The density of CdAuP3 (C2/m) is to be brought to 6.636 g/cm³, within 0.008 g/cm³, by adjusting the biaxial strain in the (010) plane. All runs use SevenNet-0 in SevenNet. The admissible settings are limited to -3, -2, -1 and 0 %.

The first run, at 0 %, gives 6.529 g/cm³.

At this stage the result is too low. It is known that stretching a crystal usually lowers its density. The search therefore moves to -2 %, where the value is 6.641 g/cm³.

This meets the target within the tolerance. The search concludes after two runs.